Setting the band gap of Mg2SeS (P3m1) by varying the pressure

We search for the pressure that sets the band gap of Mg2SeS (P3m1) to 3.772 eV within 0.020 eV. Each run uses r2SCAN+D3(BJ) in GPAW. Calculations are available only at 0, 1, 2 and 4 GPa.

At 0 GPa, the first calculation yields 3.607 eV.

At the edge of the available range, the first setting gives a value below the target. The search is thus restricted to one side. Setting 2 GPa is tried next and yields 3.768 eV.

This is within the tolerance, so no further run is needed.